### Finding the thickness of a film with (100) faces that gives VO2 (P4_2/mnm) a prescribed work function

The work function of VO2 (P4_2/mnm) is to be brought to 5.333 eV, with a tolerance of 0.020 eV, by varying the thickness of a film with (100) faces. All values are obtained from PBE calculations in SIESTA 5.4.2. The geometries were taken from an earlier relaxation carried out with LDA. Calculations can be carried out at the following settings only: 4.5, 6.8, 9.1 and 11.3 Å.

A first run is made at 9.1 Å, and a value of 5.417 eV is obtained.

The value exceeds the target, but one run does not show which way to go. A further run at 11.3 Å is made, and 5.458 eV is obtained.

As the last step led away from the target, the next run is placed on the other side, at 4.5 Å, giving 5.078 eV.

The target is bracketed by the runs at 4.5 Å and 9.1 Å. At 6.8 Å, which lies in between, a value of 5.332 eV is obtained.

This is within the tolerance, and the search is ended.